Here we look for the biaxial strain in the (0001) plane at which the volume per atom of TaWS4 (P-6m2) equals 18.261 Å³, within 0.020 Å³, based on PBE+D3(BJ) calculations in VASP. Runs are available only at the following settings: -0.5, 0, +0.5 and +1 %.

The first run, at +1 %, gives 18.424 Å³. At this point the value is too high. We know that stretching a crystal usually gives it more volume. Following that, the next choice is 0 %, and the result is 18.092 Å³. A linear estimate from the last two runs points to about +0.51 %. The run is made at +0.5 %, the nearest available setting, and yields 18.263 Å³. This is close enough to 18.261 Å³, so no further runs are needed.